Among 9 crystals that contain nitrogen, we look for one with a minimum direct gap of 6.199 eV, within 0.100 eV. The minimum direct gap is calculated with PBE+D4 in VASP for one candidate after another. We did not relax the structures with the same method: that step had already been done with PBE. Before any calculation, we already know the mean atomic mass of each candidate, as listed below.

| candidate | structure | mean atomic mass (u) |
|---|---|---|
| GaN | wurtzite | 41.87 |
| Si3N4 | P6_3/m | 20.04 |
| Si3N4 | Fd-3m | 20.04 |
| Si3N4 | I-43d | 20.04 |
| Si3N4 | P31c | 20.04 |
| AlGaIn2N4 | Cm | 47.80 |
| Al2GaN3 | P6_3mc | 27.62 |
| Al2InN3 | Cmc2_1 | 35.13 |
| H4NF | P6_3mc | 6.17 |

A useful guide comes from earlier results for crystals that contain nitrogen. Those with a higher mean atomic mass mostly have a smaller minimum direct gap, so we pick candidates with this in mind.

We begin with Si3N4 (P31c), for which the calculation gives 4.717 eV. We fall short of the target, so the next candidate is H4NF, with a lower mean atomic mass of 6.17 u. Its result is 6.189 eV. The search is finished, since this crystal comes close enough to 6.199 eV. It took two runs.